The question here is at which biaxial strain in the (0001) plane the band gap of CaMg2Sb2 (P-3m1) reaches 0.753 eV, within 0.020 eV. I answered it with LDA calculations in CP2K. These calculations start from structures that had already been relaxed with PBEsol. The calculations can only be done at 0, +1, +2 and +3 %.

The first calculation is at +2 %. The result is 0.526 eV. This value is too low. One run does not show which way to go. So a second run is made at 0 %. It gives 0.767 eV. This value is close enough to 0.753 eV. No further runs are needed. Between the runs, an interpolation puts exactly 0.753 eV at about +0.12 %.